Here we search 10 crystals of space group P3_221 for a volume per atom of 13.010 Å³, allowing 0.700 Å³ either way. Every calculation is a PET-OMAD-S run in UPET 0.3.1, made for one candidate before moving on. For every candidate the mean atomic mass is known beforehand, as listed here.

\begin{tabular}{lr}
\hline
candidate & mean atomic mass (u) \\
\hline
Te & 127.6 \\
SnO2 & 50.2 \\
SiSe2 & 62.0 \\
GeO2 & 34.9 \\
Se & 79.0 \\
SiO2 & 20.0 \\
TiO2 & 26.6 \\
S & 32.1 \\
SiS2 & 30.7 \\
HgTe & 164.1 \\
\hline
\end{tabular}

We are guided by earlier results for crystals of space group P3_221: within this group, a higher mean atomic mass mostly goes with a larger volume per atom.

Take HgTe first. Its calculated volume per atom is 29.868 Å³.

Too high, so a lower mean atomic mass is wanted. We take GeO2 (34.9 u), which yields 13.605 Å³.

That matches the target of 13.010 Å³, so this crystal is the one sought.